Target density among crystals of two elements

This record asks which of 11 crystals of two elements has a density of 2.00 g/cm³, to within 0.20 g/cm³. The density is calculated for one candidate at a time with HSE06+D3 in VASP 6.6.1.

Known values of mean atomic mass for all candidates:

| candidate | structure | mean atomic mass (u) |
|---|---|---|
| SiTe2 | C2/c | 94.4 |
| HgSe | P3_221 | 139.8 |
| AuCl3 | P2_1/c | 75.8 |
| HgCl | I4/mmm | 118.0 |
| HgI | I4/mmm | 163.7 |
| C11F7 | C2/m | 14.7 |
| CO2 | R-3c | 14.7 |
| SO2 | Aea2 | 21.4 |
| SiTe2 | P2_1/c | 94.4 |
| In2Se3 | P-3m1 | 93.3 |
| RuO4 | C2/c | 33.0 |

Earlier results for crystals of two elements show that those with a higher mean atomic mass mostly have a higher density, and this guided the choice of candidates.

The first candidate is In2Se3, with a density of 5.93 g/cm³.

As the result exceeds the target, the next candidate has a lower mean atomic mass. C11F7 (14.7 u) yields 1.93 g/cm³.

That matches 2.00 g/cm³ closely enough, so the search stops after two runs.